This search covers 10 crystals of four elements, and the aim is a shear modulus of 59 GPa within 3 GPa. Candidates are calculated one by one with PBEsol in VASP. From earlier calculations, the mean nearest-neighbour distances of the candidates are as follows.

| candidate | mean nearest-neighbour distance (Å) |
|---|---|
| Al3In2As3P2 (R3m) | 2.439 |
| Zn4TeSe2S (P-42m) | 2.412 |
| KLiZnTe2 (I-4m2) | 2.904 |
| YScIn2N4 (C2/m) | 2.291 |
| Li6BrClO2 (P4/mmm) | 2.096 |
| Sc2AlGaS6 (R3) | 2.405 |
| Ca2TiSnO6 (R3) | 2.039 |
| Sr2TiPbO6 (P4/mmm) | 2.140 |
| Be2Cd4Te5Se (Pmm2) | 2.603 |
| K2NaScF6 (Fm-3m) | 2.226 |

The choice draws on earlier results for crystals of four elements: those with a larger mean nearest-neighbour distance mostly show a lower shear modulus. The search opens with Be2Cd4Te5Se, which gives 19 GPa. Since the result is below the target, the next candidate has a smaller mean nearest-neighbour distance. The choice is K2NaScF6 (2.226 Å), which gives 25 GPa. This is too low, so a crystal with a smaller mean nearest-neighbour distance is next: Ca2TiSnO6, with 2.039 Å. It gives 59 GPa. Here the search stops, since this crystal meets the target within the tolerance.